Using Stillinger-Weber in LAMMPS, we calculate the volume per atom of 11 crystals of space group P-43m one by one until we find a value within 0.400 Å³ of 29.443 Å³. The mean atomic mass is already known for every candidate and is listed below.

| candidate | mean atomic mass (u) |
|---|---|
| Zn3CdTe4 | 102.37 |
| Cd4Te3S | 108.06 |
| Zn3HgSe4 | 89.08 |
| CdHg3S4 | 105.30 |
| Zn3HgTe4 | 113.39 |
| Zn4Te3Se | 90.41 |
| Hg4TeS3 | 128.27 |
| CdHg3Te4 | 153.07 |
| Zn3HgS4 | 65.62 |
| Zn3CdS4 | 54.60 |
| Cd4TeS3 | 84.18 |

For crystals of space group P-43m, previous results indicate that the volume per atom mostly rises with the mean atomic mass: a higher mean atomic mass tends to mean a larger volume per atom. The choice of candidate follows this trend.

The calculation for Zn3CdS4, our first candidate, returns 21.076 Å³.

The result falls short, so we pick Zn3HgTe4, with a higher mean atomic mass of 113.39 u. Its result is 29.612 Å³.

This crystal meets the target of 29.443 Å³ within the tolerance, so it is the one we were looking for, found after two runs.